# Biaxial strain in the (001) plane and the strain normal to the plane of SiO2 (I-42d)

At which biaxial strain in the (001) plane does the strain normal to the plane of SiO2 (I-42d) come to 0.370 %, within a tolerance of 0.070 %? This is established through calculations with PBEsol using VASP. Calculations can be performed only at the following settings: -2, -1, +1 and +2 %.

The search begins at +1 %, where the result is −0.363 %. The result so far is too low. The relation that a crystal that is stretched in a plane usually gets thinner across it determines the side on which the search continues, and the calculation at −2 % yields 0.704 %. A linear estimate based on the last two results places the target near −1.1 %. The run is therefore made at −1 %, the closest available setting, and yields 0.352 %. The result is therefore close enough to the target of 0.370 %, and the search ends after three runs.